I search for the pressure that gives LuNiSb (half-Heusler) a volume per atom of 18.5 Å³, within 0.1 Å³. The runs use PBEsol in GPAW. The available runs cover 0, 2, 4 and 8 GPa, with nothing in between.

The first run, at 0 GPa, gives 19.6 Å³. So far the value comes out too high. I choose 2 GPa next because pressure lowers the volume per atom, and it gives 19.3 Å³. Going by a straight line through the last two points, the target lies at about 7.3 GPa. So I take 8 GPa, the nearest setting, which gives 18.4 Å³. It falls within the tolerance, which ends the search after three runs.